### Biaxial strain in the (0001) plane needed to reach a target strain normal to the plane in Si3Ge2C5 (P3m1)

At which biaxial strain in the (0001) plane does the strain normal to the plane of Si3Ge2C5 (P3m1) reach -0.72 %, within 0.07 %? This is answered here by calculations with PBEsol in VASP. The data set covers the settings -3, -1.5, +1.5 and +3 % and no others.

At -3 %, the starting point, the result is 0.79 %.

Because a crystal that is stretched in a plane usually gets thinner across it, a result that is too high tells us which side to search on. The next run uses -1.5 % and gives 0.38 %.

From the last two runs, a linear estimate places the target at roughly +2.5 %. The next run is at +3 %, the closest available setting, and yields -0.68 %.

This is close enough to -0.72 % to stop, after three runs in total.